Among 12 crystals that contain silicon, we look for one whose minimum direct gap comes to 1.9 eV, allowing 0.2 eV. The minimum direct gap is obtained with LDA in GPAW, candidate by candidate. Geometries were taken from an earlier relaxation with PBEsol. For every candidate the mean atomic mass is known in advance. The values are given below.

```
candidate    structure  mean atomic mass (u)
ZnSiO3             R32                 28.29
SiGeO4           F-43m                 27.45
Cd4SiGeO8         P3m1                 48.45
Zr3Si3N8           P-6                 33.57
SiC        zinc blende                 20.05
KAlSiO4           P31c                 22.59
Si2GeSnO8         C2/m                 31.29
LiSiBO4            I-4                 15.69
SiCO4             P2_1                 17.35
SiGe3O8           C2/m                 31.16
Sr2Si             Pnma                 67.78
Sc2SiGeO7           Cm                 27.51
```

Among crystals that contain silicon, a higher mean atomic mass has mostly gone together with a smaller minimum direct gap in earlier results, and the search makes use of this. For LiSiBO4, the first candidate, the calculation gives 7.0 eV. The result lies above the target. The next candidate therefore has a higher mean atomic mass, namely Cd4SiGeO8 at 48.45 u, and gives 1.0 eV. Since the value falls short of the target, the search moves to Si2GeSnO8, whose mean atomic mass of 31.29 u is lower. Its result is 2.5 eV. A straight line through the last two results puts the target at a mean atomic mass of about 38.15 u. Of the crystals left, Zr3Si3N8 comes nearest, at 33.57 u, and gives 2.1 eV. With this result inside the tolerance, the search among the crystals stops here.